**The maximum zone-centre phonon frequency without LO shift of AlInSbP (R3m) as a function of biaxial strain in the (0001) plane, and where it meets the target**

The aim here is a maximum zone-centre phonon frequency without LO shift of 422.15 cm⁻¹ for AlInSbP (R3m), accurate to 0.60 cm⁻¹, and the setting to vary is the biaxial strain in the (0001) plane. All runs use LDA in CP2K 2026.2. The calculations are limited to a fixed set of settings, namely -2, -1, 0, +1 and +2 %, and no values in between are available.

Starting at −1 %, we find 420.40 cm⁻¹. The value is below the target. With a single point the direction is not yet known, so a second run follows at +1 %. It gives 415.22 cm⁻¹. If we draw a straight line through the last two points, it meets the target near −1.7 %. We take −2 %, the closest setting we have, and obtain 423.52 cm⁻¹. So the search stops short. The results for −2 % and −1 %, which are adjacent settings, bracket the target of 422.15 cm⁻¹, but neither is close enough. Of the two, −2 % comes nearer, at 423.52 cm⁻¹. Drawing a straight line between them, the target would be reached at about −1.6 %.